## Selection of crystals that contain magnesium with a given effective hole mass

Using LAK in VASP 6.6.1, the effective hole mass of 12 crystals that contain magnesium is calculated one candidate at a time until one lies within 0.100 mₑ of 2.043 mₑ.

For each candidate, the band gap from earlier calculations is given in the table.

```
candidate	band gap (eV)
MgSnO2 (P2_1/m)	2.46
Mg3Te2Se (Immm)	0.96
La2MgO4 (I4/mmm)	2.99
MgZn3Te4 (Pmm2)	1.99
Sr4MgCdSi4O14 (P-4)	4.47
MgSe (rock salt)	2.60
MgZnTe2 (R3m)	1.94
MgS (wurtzite)	4.59
MgZnGe2As4 (I-4)	0.91
MgZn3S4 (Pmm2)	3.28
Mg2Sb2O7 (C2/m)	3.03
BaMg2Sb2 (P-3m1)	1.29
```

The choice is guided by earlier results for crystals that contain magnesium, in which a larger band gap mostly coincides with a larger effective hole mass. A first calculation for MgZnGe2As4 gives 0.160 mₑ. The result falls short of the target. The next candidate therefore has a larger band gap: La2MgO4 (2.99 eV), which gives 1.925 mₑ. A straight line through the last two results puts the target at a band gap of about 3.13 eV. Of the remaining candidates, Mg2Sb2O7 comes nearest (3.03 eV) and gives 4.162 mₑ. For the target of 2.043 mₑ, the computed values and the search rule place the required band gap between 2.99 eV and 3.03 eV. No remaining candidate has band gap in this range, so the search was stopped after three runs. The nearest value obtained was 1.925 mₑ, for La2MgO4.